We want to find the biaxial strain in the (001) plane at which CaSiO3 (cubic perovskite) has a band gap of 6.15 eV, give or take 0.02 eV. To do so, we run calculations with HSE06 in VASP. The calculations can only be carried out at a fixed set of settings, namely -2.25, -1.5, -0.75 and 0 %.

A first calculation at -1.5 % yields 6.04 eV. This falls short of the target. One result alone cannot tell us the direction to go, so we try -0.75 % next and get 5.93 eV. The last two points, joined by a straight line, suggest about -2.25 %. So the next run is at -2.25 %, the nearest setting, with a result of 6.14 eV. This is close enough to the target of 6.15 eV, so the search stops after three runs.